**Search over biaxial strain in the (10-10) plane for a target density of GeSn2Se3 (P-3m1)**

Calculations with PET-OMAD-S, performed in UPET 0.3.1, were used to establish at which biaxial strain in the (10-10) plane the density of GeSn2Se3 (P-3m1) came to 6.319 g/cm³ within a tolerance of 0.020 g/cm³. Runs were possible only at the following settings: -3, -1.5, 0, +1.5 and +3 %.

The first run, at 0 %, gave 6.161 g/cm³. The current value was too low, and because stretching a crystal usually lowers its density, the search turned to the side this implied. At -3 % the result was 6.319 g/cm³. This value satisfied the tolerance set for the target, and the search finished after two runs in total.